Exercise: at which thickness of a film with (111) faces does the mean nearest-neighbour distance of Au (fcc) reach 2.8418 Å, within 0.0050 Å? We answer this with calculations using EAM in LAMMPS. The allowed settings are 4.7, 9.4, 14.1 and 18.8 Å. We cannot run a calculation at any other setting.

Start with 14.1 Å. The calculation returns 2.8295 Å. The value falls short of the target. A second point is needed to see the trend. At 9.4 Å we get 2.8018 Å.

Wrong direction. Next is 18.8 Å, on the other side, which gives 2.8432 Å. This meets the target of 2.8418 Å within the tolerance. The search took three runs.

Here are the runs from this exercise, listed in the order they were made.

| thickness (Å) | mean nearest-neighbour distance (Å) |
|---|---|
| 14.1 | 2.8295 |
| 9.4 | 2.8018 |
| 18.8 | 2.8432 |